### Finding the biaxial strain in the (001) plane that gives AgCl (rock salt) a chosen birefringence

The task here is to find the biaxial strain in the (001) plane that brings the birefringence of AgCl (rock salt) to 0.0708, with a tolerance of 0.0050. The answer comes from calculations with LDA using Quantum ESPRESSO. Calculations are available only at the following settings: -1, 0, +1 and +2 %.

At +1 %, the first calculation gives 0.0372. Too low, then. One result alone does not show the direction, so the next run is at 0 %. The result is 0.0000. A straight line through the last two runs reaches the target at about +1.9 %. The nearest available setting is +2 %, which gives 0.0704. The search therefore ends after three runs, since the result is within the tolerance.